Among 14 crystals that contain lead, we seek one whose elastic constant C12 is 76 GPa within 4 GPa, calculating candidates one by one with rev-vdW-DF2 in CP2K. Previous calculations provide the volume per atom for all of the candidates. These values are given below.

```json
[
  {"candidate": "ZnPb3Se3S", "structure": "R3m", "volume per atom (Å³)": 32.606},
  {"candidate": "Pd3Pb", "structure": "Cu3Au type", "volume per atom (Å³)": 17.405},
  {"candidate": "Ag2PbBiI", "structure": "P3m1", "volume per atom (Å³)": 32.353},
  {"candidate": "Pb2TeSe", "structure": "P4/mmm", "volume per atom (Å³)": 33.330},
  {"candidate": "Sn2Pb2TeSe2S", "structure": "P4/mmm", "volume per atom (Å³)": 30.199},
  {"candidate": "PtPb", "structure": "NiAs type", "volume per atom (Å³)": 23.548},
  {"candidate": "Ag2PbPI", "structure": "P3m1", "volume per atom (Å³)": 27.435},
  {"candidate": "Pb2TeS", "structure": "P4/mmm", "volume per atom (Å³)": 32.249},
  {"candidate": "Ag2PbSbI", "structure": "P3m1", "volume per atom (Å³)": 31.172},
  {"candidate": "K2Pb2SbP", "structure": "P3m1", "volume per atom (Å³)": 35.557},
  {"candidate": "LaPb3", "structure": "Cu3Au type", "volume per atom (Å³)": 31.340},
  {"candidate": "SiPbC2", "structure": "P-6m2", "volume per atom (Å³)": 18.758},
  {"candidate": "IrPb", "structure": "NiAs type", "volume per atom (Å³)": 22.230},
  {"candidate": "PbTe", "structure": "rock salt", "volume per atom (Å³)": 35.968}
]
```

Among crystals that contain lead, a larger volume per atom has generally gone together with a lower elastic constant C12 in earlier results. The search makes use of this. First in line is IrPb, with a calculated elastic constant C12 of 81 GPa. Being too high, the result points towards a larger volume per atom. The choice falls on PtPb (23.548 Å³), which gives 75 GPa. The target of 76 GPa is matched to within the tolerance, and the search among the crystals stops here.